Minimum direct gap of AlP (zinc blende) as a function of biaxial strain in the (001) plane

For AlP (zinc blende), the question is which biaxial strain in the (001) plane gives a minimum direct gap of 3.179 eV within 0.020 eV. Each run is a PBE+D3 calculation in CP2K 2026.2. Calculations are available only at -1.2, 0, +1.2 and +2.4 %.

The search begins at 0 % with a result of 3.381 eV.
The value is above the target. With one point the direction is unknown, so the next run is at -1.2 %, giving 3.452 eV.
Drawing a straight line through the last two runs puts the target near +3.4 %. The closest available setting is +2.4 %, which gives 3.002 eV.
A straight line through the last two runs reaches the target at about +1.0 %. The nearest available setting, +1.2 %, gives 3.190 eV.
The result meets the target of 3.179 eV within the tolerance. The search is complete.